Finding the thickness of a film with (11-20) faces at which ZnCd3Se2S2 (R3m) reaches a chosen electron affinity

Here I looked for the thickness of a film with (11-20) faces that gives ZnCd3Se2S2 (R3m) an electron affinity of 3.79 eV, allowing a deviation of 0.03 eV. All runs used PBEsol in VASP. Since the calculations can only be done at 4.1, 6.2, 8.2 and 10.3 Å, the question really comes down to which of these settings gets closest.

I started at 6.2 Å, which gives 4.08 eV. That is too high, and one run alone does not tell which way to go, so the second run is at 8.2 Å. It gives 4.25 eV. That was the wrong direction. On the other side, at 4.1 Å, the value is 3.78 eV. This result is within the tolerance, which ends the search.

For reference, here is every run in the order it was done.

```
thickness (Å)  electron affinity (eV)
6.2                              4.08
8.2                              4.25
4.1                              3.78
```